Using VASP 6.6.1 with PBE, we searched for the strain along [110] under uniaxial stress that brought the transverse strain of CsSnIBr2 (P4/mmm) to 0.3 %, within a tolerance of 0.1 %. Only the settings -2, -1, +1 and +2 % were available for the calculations.

A first calculation was performed at +1 % and yielded -0.3 %.
The next step followed from the fact that a crystal that is stretched in one direction usually shrinks across it. Given that the value so far was too low, -2 % was evaluated and produced 0.7 %.
Drawing a straight line through the last two points gave an estimate of about -0.8 %. The nearest available setting was -1 %, which gave 0.3 %.
This met the target of 0.3 % within the tolerance, completing the search after three runs.